# Screening of crystals that contain phosphorus for a target effective electron mass

Among 8 crystals that contain phosphorus, a crystal with an effective electron mass of 0.319 mₑ, within 0.010 mₑ, is sought. Candidates are calculated one after the other with LDA in CP2K 2026.2. Earlier calculations provide the minimum direct gap of every candidate, as shown below.

| candidate | minimum direct gap (eV) |
|---|---|
| InP (wurtzite) | 0.6 |
| Al2Ga4As3P3 (P-4m2) | 1.3 |
| Ga3InP4 (R3m) | 0.9 |
| Al2InAs2P (I-4m2) | 1.2 |
| Al3GaP4 (P-43m) | 1.5 |
| Al5Sb2As2P (Cm) | 0.9 |
| In2PBr (R3m) | 1.2 |
| Ga4Sb2PN (I-4) | 0.3 |

For crystals that contain phosphorus, it is known from earlier results that a larger minimum direct gap mostly goes with a larger effective electron mass. Candidates are chosen with this in mind.

A first calculation was made for Ga3InP4, giving 0.110 mₑ.

The value is too low. The search moves to a larger minimum direct gap. For Al3GaP4, with 1.5 eV, the result is 0.424 mₑ.

The linear estimate based on the last two results is a minimum direct gap of about 1.3 eV. Since Al2Ga4As3P3, with 1.3 eV, comes nearest among the remaining candidates, it was chosen, and 0.324 mₑ was found.

Since this crystal meets the target, it is taken as the result of the search, which required three runs.